We search 9 crystals that contain vanadium for a density of 7.267 g/cm³, allowing 0.200 g/cm³ either way. One candidate at a time, the density is calculated with PET-OMat-S in UPET. For every candidate, the mean atomic mass is known in advance and listed below.

| candidate | mean atomic mass (u) |
|---|---|
| VRuSi (P-62m) | 60.03 |
| Sr2VSbO6 (Amm2) | 44.39 |
| TaVO4 (Pnc2) | 49.31 |
| HfV2 (cubic Laves) | 93.46 |
| Sr2VMnO6 (P4/mmm) | 37.71 |
| ZrVC2 (P4/mmm) | 41.55 |
| Ba2VRuO6 (P4/mmm) | 52.27 |
| VWN2 (Pmma) | 65.70 |
| ScVO4 (I4_1/a) | 26.65 |

Among crystals that contain vanadium, a higher mean atomic mass usually goes with a higher density, according to earlier results. This helps us decide which candidate to try next.

1. Starting with ZrVC2, we find a density of 6.205 g/cm³.
2. The value lies below the target, so we turn to Ba2VRuO6, whose mean atomic mass of 52.27 u is higher. It comes out at 6.656 g/cm³.
3. A linear estimate from the last two results suggests a mean atomic mass of roughly 66.79 u. VWN2, with 65.70 u, is the nearest candidate left, and its result is 11.437 g/cm³.
4. The value lies above the target, so we turn to VRuSi, whose mean atomic mass of 60.03 u is lower. It comes out at 7.290 g/cm³.

This crystal matches the target of 7.267 g/cm³, so the search ends after four runs.